For AgPN2 (I-42d), which pressure brings the volume per atom to 10.401 Å³, give or take 0.040 Å³? We find out by running MS0 in VASP. Keep in mind that the runs are limited to 0, 4, 8, 12 and 16 GPa.

We start at 8 GPa and get 10.583 Å³. We are too high at the moment. Recall that pressure lowers the volume per atom. Following that, we try 16 GPa next, which gives 10.250 Å³. From a linear estimate, the target should lie near 12.4 GPa. The closest setting available is 12 GPa, giving 10.409 Å³. This is within the tolerance, and no further runs are needed.

The table below lists all the runs described above, in the order they were made.

| pressure (GPa) | volume per atom (Å³) |
|---|---|
| 8 | 10.583 |
| 16 | 10.250 |
| 12 | 10.409 |